### Finding the pressure at which MgZnO2 (R3m) reaches a set lattice parameter a

This search looks for the pressure that gives MgZnO2 (R3m) a lattice parameter a of 3.1715 Å, within 0.0030 Å. All runs use rigid-ion Morse in LAMMPS. The choice is limited to 0, 2, 4, 6 and 8 GPa. Runs at other settings are not possible.

First setting 0 GPa. The value comes out as 3.2265 Å. The result is too high. From physics, pressure usually shortens the lattice parameters. That points to 4 GPa as the next setting. 4 GPa gives 3.1969 Å. By a straight line through the last two results, the target lies near 7.4 GPa. 8 GPa is the closest setting available. It yields 3.1713 Å. The target was 3.1715 Å. This result is within the tolerance. No further runs are needed.